The task is to find which of 11 crystals of four elements has a Young's modulus of 64.4 GPa, to within 9.0 GPa. The Young's modulus is calculated for one candidate at a time with MACE-MPA-0 in MACE 0.3.16. For each candidate, the volume per atom from previous calculations is tabulated below.

| candidate | volume per atom (Å³) |
|---|---|
| Ga3BiAsP (Imm2) | 25.4 |
| Y2ScInN4 (R-3m) | 13.5 |
| La2AlFeO6 (R-3) | 11.9 |
| TiTa6SiC4 (P-6m2) | 13.2 |
| ScAlSi2O7 (C2) | 10.8 |
| ErCoCuB2 (I-4m2) | 11.2 |
| Ge2Sn2Pb3C3 (P3m1) | 22.2 |
| RbScFeN2 (P-4m2) | 19.7 |
| HfSiSn2O8 (Pmmm) | 11.6 |
| In2Ag3BiO6 (C2/m) | 16.5 |
| Ta4Nb2C2N (P1) | 13.9 |

For crystals of four elements, previous results indicate that the Young's modulus is mostly lower where the volume per atom is larger. The choice of the next candidate follows this trend. We began with ErCoCuB2, which gives 222.5 GPa. Since the value is too high, the search moves to a larger volume per atom and takes RbScFeN2 (19.7 Å³), which yields 35.2 GPa. Next comes Ta4Nb2C2N, chosen for its smaller volume per atom of 13.9 Å³ because the last result was too low, and it yields 269.9 GPa. The value exceeds the target. We therefore moved to In2Ag3BiO6, whose volume per atom is larger at 16.5 Å³, and obtained 72.5 GPa. This crystal meets the requirement, and no further candidates need checking.